Selecting the biaxial strain in the (110) plane for a given in-plane stress in Ba2HfTiO6 (P4/mmm)

The aim is to determine the biaxial strain in the (110) plane at which the in-plane stress of Ba2HfTiO6 (P4/mmm) reaches 1.956 GPa to within 0.500 GPa. The question is addressed through calculations with CHGNet 0.3.0 in the chgnet package. Runs were possible at -1.6, -0.8, +0.8 and +1.6 % only, and the discussion below is confined to these settings.

As a starting point, the calculation at −0.8 % gives −2.491 GPa.

At +0.8 %, the calculation gives 2.225 GPa. This setting was selected because the preceding value was too low and because more stretching needs more tensile stress.

With this result, the target of 1.956 GPa is met within the tolerance, and the search concludes after two runs.

Interpolation between the calculated points indicates that exactly 1.956 GPa would correspond to a setting of about +0.709 %.